The question is which pressure brings the minimum direct gap of Rb2SnCl6 (Fm-3m) to 2.42 eV, within 0.01 eV. It is answered by PBEsol calculations carried out with FLEUR. The calculations used crystal structures relaxed with r2SCAN. Runs are available at 0, 0.5, 1, 1.5 and 2 GPa and at no intermediate or further settings.

The run at 0 GPa is the first and gives 2.47 eV. The first run used a setting at one end of the available range, and the result was too high. Only settings on one side are therefore left, and 1 GPa was run next. It gave 2.38 eV. A linear estimate from the last two results gives about 0.56 GPa. The closest setting that can be used is 0.5 GPa, and it gives 2.42 eV. This meets the target within the tolerance. The search stops here, with three runs made in total.